Goal: the share of B replaced by C that brings the lattice parameter c of CoNiB2 (Amm2) to 7.2235 Å, within 0.0100 Å. Each run is a calculation with PET-OMat-S in UPET 0.3.1. The calculations can be set up at 0, 8.33, 12.5 and 25 %, and at no other settings.

First run: at 0 %, the value is 7.2545 Å.

The starting point was the extreme setting, and the value it produced was too high. Because no setting lies further out, the remaining candidates are all on one side. Running 8.33 % gives 7.2063 Å. The target of 7.2235 Å sits between the results for 0 % and 8.33 %, two neighbouring settings, and neither result is close enough. So the search stops here without a match. The closest run is 8.33 %, which gives 7.2063 Å. A straight line between the two results would cross the target at about 5.4 %.